We seek the biaxial strain in the (001) plane at which the volume per atom of WMoSe2S2 (Pm) comes to 18.50 Å³, within 0.02 Å³. Each run is a calculation with PBE+D3(BJ) in VASP. The settings open to calculation are -1.5, -1, -0.5 and 0 %.

At −1 %, the calculation yields 18.34 Å³. At this stage the value is too low. Because stretching a crystal usually gives it more volume, the search moves to 0 %. The result is 18.64 Å³. A straight line through the last two runs reaches the target at about −0.47 %. The nearest available setting is −0.5 %, and it gives 18.49 Å³. This value is close enough to the target of 18.50 Å³. No further run is needed.